Which of 13 films that contain iron has a maximum atomic spin moment of 3.24 μB, within 0.05 μB? I calculate the maximum atomic spin moment candidate by candidate with PBE in the unnamed code.

For each candidate the density of states near the Fermi level is available from earlier calculations and is listed here.

```
candidate        crystal structure                    film  DOS within 0.2 eV of the Fermi level (states/eV per atom)
Fe3CoNiPt(010)                Amm2                   7.4 Å                                                      1.079
ScTaFeCo(110)                 P4mm                   8.7 Å                                                      0.712
GaFe3(111)                       –  8 Å, Fe at the surface                                                      0.923
MnFe2Co(010)                  Imm2                   6.0 Å                                                      1.294
Fe6CoCu(010)                     –  8 Å, Cu at the surface                                                      0.867
Fe2PdPt(110)                  Pmmm                   8.8 Å                                                      0.920
FeCo(100)                     Cmmm                   7.1 Å                                                      1.016
MnFeGe2(001)                  P2_1                   9.4 Å                                                      0.652
FeGe(001)                    P2_13                   9.3 Å                                                      0.865
VFeB2(010)                    Amm2                   6.0 Å                                                      0.734
Fe3Co2Ni(11-20)              P-3m1                   4.0 Å                                                      0.769
FeNi2(001)                  I4/mmm                  10.6 Å                                                      0.910
Fe3Ni2(001)                   C2/m                   5.5 Å                                                      1.084
```

I guide the choice by a trend seen in earlier results for films that contain iron: those with a higher density of states near the Fermi level mostly have a larger maximum atomic spin moment.

I start with Fe3CoNiPt(010). Its maximum atomic spin moment comes out as 3.01 μB. Too low. The next candidate has a higher density of states near the Fermi level: Fe3Ni2(001) (1.084 states/eV per atom). The result is 2.75 μB. For Fe3Ni2(001), the value went the wrong way, contrary to the rule of thumb, so the density of states near the Fermi level does not decide everything. I go on. With the result below the target, I go to a higher density of states near the Fermi level and calculate MnFe2Co(010) (1.294 states/eV per atom). It gives 3.21 μB. With this crystal the target is met, and I end the search after three runs.